Search over biaxial strain in the (0001) plane for a target electronic permittivity of TiSiC2 (R3m)

For TiSiC2 (R3m), the question was at which biaxial strain in the (0001) plane its electronic permittivity would equal 13.18, within 0.02. It was answered with PBEsol calculations run in VASP. The calculations could be set up only at the following settings: -2, -1, 0, +1 and +2 %.

The first calculation was done at 0 % and gave 13.29. Since the result was too high and a single run did not show the direction, +1 % was tried next. The value there was 13.18. This met the target within the tolerance. In all, two runs were made.